**Looking through sheets that contain zinc for a set value of energy above the bulk**

The question is which of 8 sheets that contain zinc has an energy above the bulk of 0.57 J/m², to within 0.01 J/m². The energy above the bulk is calculated for one candidate at a time with SevenNet-l3i5+D3(BJ) in SevenNet.

From earlier work, the layer spacing of each candidate is as follows.

| candidate | form | layer spacing (Å) |
|---|---|---|
| MgZnH4O4 | 3 layers | 4.584 |
| ZnI2O6 | 2 layers | 4.623 |
| Zn2PBr | 4 layers | 6.908 |
| ZnSn5O6 | 2 layers | 4.784 |
| ZnSnSe2 | 2 layers | 7.766 |
| ZnSn3O4 | 2 layers | 4.768 |
| Zn2PI | 3 layers | 7.062 |
| ZnCd3Se4 | 5 layers | 4.724 |

Previous results suggest that, for sheets that contain zinc, the energy above the bulk is mostly lower where the layer spacing is larger. Candidates are picked with this in mind.

1. A first run on Zn2PI returns an energy above the bulk of 0.44 J/m².
2. Since that is too low, Zn2PBr is run next for its smaller layer spacing (6.908 Å). It gives 0.30 J/m².
3. With Zn2PBr the value moved away from the target rather than towards it, which shows that layer spacing is not the whole story. The search continues. As the result is below the target, the next candidate should have a smaller layer spacing. ZnSn5O6, at 4.784 Å, comes out at 0.44 J/m².
4. As the result is below the target, the next candidate should have a smaller layer spacing. MgZnH4O4, at 4.584 Å, comes out at 0.57 J/m².

This is the crystal we were looking for, so the search stops here.